### Using the strain along [100] under uniaxial stress to reach a target uniaxial stress for Mn3ZnAl5Cu3 (P4mm)

Suppose we need the uniaxial stress of Mn3ZnAl5Cu3 (P4mm) to be -2.5 GPa, to within 0.2 GPa. At which strain along [100] under uniaxial stress does that happen? Calculations with PET-OMat-S in UPET can tell us. Keep in mind that runs can only be done at the following settings: -1.6, -0.8, +0.8 and +1.6 %.

At +0.8 %, the first run comes out at 1.1 GPa. So far the value is too high. Since more stretching needs more tensile stress, the next setting should lie on the side this points to, so we try -1.6 %. It gives -2.5 GPa. Since this lies within the tolerance, no further runs are needed.